Which of 13 crystals that contain zinc has a formation energy of -1.4086 eV/atom, within 0.0800 eV/atom? The formation energy is calculated for one candidate at a time, with SevenNet-0 in SevenNet 0.13.0.

The candidates and their known mean atomic masses are listed below.

```
candidate,structure,mean atomic mass (u)
ScZnGaO4,Imma,34.87
TiZn2Co,P4/mmm,59.39
ZnCdSi2O6,C2/c,33.00
Zn2SnF6,P-62m,40.38
TiZn2,P6_3/mmc,59.54
MgZnSeS,P3m1,50.18
ZnSn3Te4,Pm-3m,116.49
MgZn2O3,I4/mmm,33.84
Zn5CdO6,P3m1,44.61
ZnGeTe2,R-3m,98.30
CaZn2O3,I4/mmm,36.47
KYZn6P5,I4mm,51.93
MgZn2O3,Cm,33.84
```

Among crystals that contain zinc, a higher mean atomic mass mostly goes with a higher formation energy. This follows from earlier results and guides the search.

1. For ZnSn3Te4, the first candidate, the calculated formation energy is -0.2541 eV/atom.
2. The value exceeds the target. ZnGeTe2, whose mean atomic mass is lower at 98.30 u, is calculated next. It gives -0.1531 eV/atom.
3. This goes against the rule of thumb. ZnGeTe2 moved the result away from the target, so other factors besides the mean atomic mass matter. The search continues. Since the value is too high, we move to a lower mean atomic mass. The candidate is TiZn2 (59.54 u), which gives -0.2129 eV/atom.
4. This is too high, so the next candidate has a lower mean atomic mass: ZnCdSi2O6, with 33.00 u. It gives -2.2027 eV/atom.
5. A straight line through the last two points suggests a mean atomic mass of about 43.59 u. The candidate left that comes nearest is Zn5CdO6, with 44.61 u. It gives -1.3745 eV/atom.

This crystal is the one we looked for. The search ends here.